**The minimum direct gap of HfTiO4 (I-4m2) as a function of pressure: locating the target**

We want the pressure at which the minimum direct gap of HfTiO4 (I-4m2) comes to 2.63 eV, give or take 0.01 eV, and we are finding it with PBEsol in ABINIT 10.8.3. All geometries come from an earlier relaxation with PBE. The available settings are 0, 5, 10 and 15 GPa, and nothing in between can be run.

At 0 GPa, the starting point, the result is 2.49 eV. A value that is too low from the very end of the range narrows things down to one side. Our next run therefore used 5 GPa, and it returned 2.55 eV.

Following a straight line through the last two runs, the target should be near 11.7 GPa. At 10 GPa, the nearest setting available, we get 2.59 eV. Drawing a straight line through the last two results puts the target near 15.0 GPa. We ran the closest available setting, 15 GPa, and got 2.63 eV. We are now within the tolerance of the target, so no further runs are needed. In total the search took four runs.